We search for the biaxial strain in the (0001) plane that brings the mean nearest-neighbour distance of MgZnO2 (P-6m2) to 1.9890 Å within 0.0030 Å, using rigid-ion Morse in LAMMPS. The available runs cover -3, -2, -1 and 0 % and no settings in between.

A first calculation at -2 % returns 1.9690 Å. The current result is too low, and stretching a crystal usually moves its atoms apart. The search therefore tries 0 % next and obtains 2.0092 Å. From the last two runs, a linear estimate gives about -1.0 %. The closest setting is -1 %, and it gives 1.9891 Å. That meets the target of 1.9890 Å within the tolerance, and the search stops.